**Hf5NbN6 (P-3m1): finding the right biaxial strain in the (0001) plane for a target strain normal to the plane**

What biaxial strain in the (0001) plane puts the strain normal to the plane of Hf5NbN6 (P-3m1) at 0.41 %? Within 0.09 % is good enough. We try settings one by one with PBE in VASP. Runs are possible at -1, -0.5, +0.5 and +1 %. That's the full list.

At +0.5 %, the result is -0.43 %. That's our starting point.

Right now we are too low. Here is the physics: a crystal that is stretched in a plane usually gets thinner across it. That points to -1 %. The result is 0.88 %.

A linear estimate from the last two runs says about -0.46 %. Closest available is -0.5 %. It gives 0.43 %.

That is within the tolerance. We stop here.